The biaxial strain in the (0001) plane at which the volume per atom of CdCl2 (R-3m) equals 24.35 Å³, to within 0.04 Å³, is found by calculations in GPAW with r2SCAN+D3(BJ). Admissible settings: -1.5, -0.75, 0, +0.75 and +1.5 %. No intermediate values can be computed.

A first calculation at 0 % returns 24.55 Å³. The current result is too high. It is known that stretching a crystal usually gives it more volume. The search therefore moves to -0.75 %, which yields 24.36 Å³. The result lies within the tolerance, and the search stops here, after two runs.